Calculations with PBE+D3(BJ) in VASP seek the pressure at which the mean nearest-neighbour distance of AuSbPI (Pmc2_1) equals 2.647 Å, within 0.002 Å. The possible settings are 0, 1, 2 and 4 GPa. Values between them were not calculated.

A first calculation at 0 GPa yields 2.661 Å.
So far the value was too high. The search moved to 2 GPa because pressure usually brings the atoms closer together. This run gave 2.641 Å.
A linear estimate from the last two runs puts the target near 1.4 GPa. The closest setting is 1 GPa, which gives 2.651 Å.
The search found no setting within the tolerance. The target of 2.647 Å falls between the results for 1 GPa and 2 GPa. No setting lies between these two. The best result is that for 1 GPa, 2.651 Å. A linear estimate puts the target at about 1.4 GPa.